I searched for the biaxial strain in the (010) plane at which the calculated volume per atom of VNiPt (Imm2) equals 12.975 Å³ within 0.009 Å³. All runs used CHGNet 0.3.0 in the chgnet package. Only a fixed set of settings could be run, namely -3.6, -2.4, -1.2 and 0 %.

The starting point was 0 %, where the value came out as 13.164 Å³. The last result was too high, and because stretching a crystal usually gives it more volume, the following run used -1.2 %. It returned 13.090 Å³. A straight line through the last two runs reaches the target at about -3.1 %. The nearest available setting is -3.6 %, and it gave 12.979 Å³. Since this value lies within the tolerance, no further runs were needed, and the search took three runs in total.